Among 10 crystals of three elements, I looked for one with an entropy at 298 K of 19 J/(K·mol of atoms) (within 1 J/(K·mol of atoms)), calculating the candidates one after another with PET-OMAD-S in UPET. For all candidates the mean atomic mass is known in advance, as shown in the following table.

| candidate | structure | mean atomic mass (u) |
|---|---|---|
| CuAuSn | I4/mmm | 126 |
| TiAl2B6 | R-3m | 19 |
| AlB2P3 | Imm2 | 24 |
| NbRhIr2 | P4/mmm | 145 |
| Al3InSb4 | P-4m2 | 85 |
| TiNiGe | half-Heusler | 60 |
| Ga3AsP2 | Imm2 | 58 |
| TiPtSi | Pnma | 90 |
| ZnAl2Te4 | I-4 | 90 |
| KTcO4 | I4_1/a | 33 |

The choice of candidates is guided by earlier results for crystals of three elements, in which a higher mean atomic mass has mostly gone together with a higher entropy at 298 K.

First up is ZnAl2Te4, with a result of 39 J/(K·mol of atoms).

That is too high, so the next candidate should have a mean atomic mass that is lower: TiAl2B6, with 19 u. It gives 11 J/(K·mol of atoms).

Drawing a straight line through the two most recent results suggests a mean atomic mass near 39 u, so the next candidate is KTcO4, with 33 u, which yields 28 J/(K·mol of atoms).

From a straight line through the last two points, the target should lie at a mean atomic mass of around 26 u. AlB2P3, at 24 u, is the closest of those left and gives 14 J/(K·mol of atoms).

Unfortunately this one ends without a hit. Every result so far, read together with the rule that steered the search, points to a mean atomic mass between 24 u and 33 u, and none of the candidates we haven't tried yet lies in that range. For the record, AlB2P3 came closest to 19 J/(K·mol of atoms) with 14 J/(K·mol of atoms).